Which of 9 films with (110) faces has an ionisation energy of 4.401 eV, within 0.100 eV, is determined by calculating the ionisation energy for one candidate at a time with revPBE in SIESTA 5.4.2. The geometries used here were obtained from an earlier relaxation with PBEsol.

For each candidate, the band gap has been obtained in earlier calculations. The values are as follows.

| candidate | crystal structure | film | band gap (eV) |
|---|---|---|---|
| GaP(110) | zinc blende | 7.7 Å | 1.3 |
| InAs(110) | zinc blende | 8.6 Å | 1.1 |
| ScN(110) | rock salt | 9.5 Å | 0.4 |
| BN(110) | – | 8 Å, B at the surface | 2.5 |
| HfSiO4(110) | I4_1/amd | 7.0 Å | 4.4 |
| Lu2Si2O7(110) | C2/m | 10.6 Å | 4.4 |
| Sc4InN5(110) | C2/m | 12.1 Å | 1.0 |
| CdGeP2(110) | I-42d | 8.1 Å | 0.9 |
| ScInN2(110) | P4/mmm | 9.1 Å | 0.2 |

For films with (110) faces, earlier results indicate that the ionisation energy is mostly higher where the band gap is larger. Candidates are chosen accordingly. A value of 3.411 eV is calculated for the first candidate, Sc4InN5(110). A larger band gap is sought because the last value is too low. The candidate BN(110) (2.5 eV) is taken and gives 6.451 eV. The last two results, joined by a straight line, point to a band gap of about 1.5 eV. The candidate GaP(110), with 1.3 eV, lies closest and gives 5.213 eV. A smaller band gap is sought because the last value is too high. The candidate InAs(110) (1.1 eV) is taken and gives 4.764 eV. The search is closed without a match. A band gap between 1.0 eV and 1.1 eV is called for by the results and the search rule, but none of the untried candidates lies in that interval. The nearest value was found for InAs(110) (4.764 eV).